How to set the pressure so that SiO2 (P3_221) reaches a chosen band gap

We want the pressure at which SiO2 (P3_221) has a band gap of 6.201 eV, give or take 0.010 eV. The runs below use LDA in GPAW. The choice is limited to 0, 1.5, 3 and 4.5 GPa, so any answer has to be one of those.

The run at 0 GPa is the starting point, and it yields 5.898 eV.

The first run already used the setting at the end of the range, and the value came out too low. That leaves only the settings on one side to try, so the next run was 3 GPa. It gave 6.107 eV.

Drawing a straight line through the last two points puts the target near 4.3 GPa. The closest setting I can use is 4.5 GPa, and it gives 6.196 eV.

The result is within the tolerance around the target, which ends the search after three runs.